### Finding the strain along [001] under uniaxial stress that gives Ba2GeO4 (I4/mmm) a target mean nearest-neighbour distance

For Ba2GeO4 (I4/mmm), the mean nearest-neighbour distance should come to 2.1363 Å, within 0.0004 Å. Calculations with HISS in the unnamed plane-wave code determine the strain along [001] under uniaxial stress needed. Calculations are available only at the following settings: -1, 0, +1 and +2 %.

The search begins at 0 %, with a result of 2.1336 Å. So far the result is too low. It is known that stretching a crystal usually moves its atoms apart. The search therefore continues with +1 % and obtains 2.1365 Å.

Here the result meets the tolerance, and the search ends. Exactly 2.1363 Å would follow at about +0.93 %, interpolated between the runs.